This section searches 12 crystals of three elements for one whose band gap is 1.720 eV, within 0.200 eV. Each candidate is calculated in turn with r2SCAN in GPAW.

The table below collects the formation energy of the candidates, as found in earlier calculations.

| candidate | structure | formation energy (eV/atom) |
|---|---|---|
| Cd2Pb3Se5 | C2/m | -0.65 |
| Cs4Te5Se | Cm | -0.91 |
| YSc2N3 | P4/mmm | -2.05 |
| Cu5AuSn6 | P-3m1 | -0.03 |
| Cs3I2Br | I4/mmm | -1.97 |
| BPS4 | I-4 | -0.37 |
| Y5InN6 | P2/m | -1.63 |
| InPd2Sb | Pmn2_1 | -0.51 |
| CaLiP | P-62m | -1.19 |
| TiTaRu2 | Heusler | -0.60 |
| ScTaO4 | Cmc2_1 | -3.33 |
| BaPtSn | P2_13 | -0.95 |

Since earlier results for crystals of three elements show that those with a higher formation energy mostly have a smaller band gap, the formation energy of each candidate offered a guide to where its band gap would lie.

The search starts with BaPtSn, which gives a band gap of 0.000 eV. The result is too low. Turning to a lower formation energy, the next candidate is Cs3I2Br (-1.97 eV/atom), which gives 4.436 eV. The last two results, joined by a straight line, point to a formation energy of about -1.35 eV/atom. Running CaLiP (-1.19 eV/atom), the nearest remaining, gives 1.786 eV. The search ends here, as this crystal is the one that was looked for.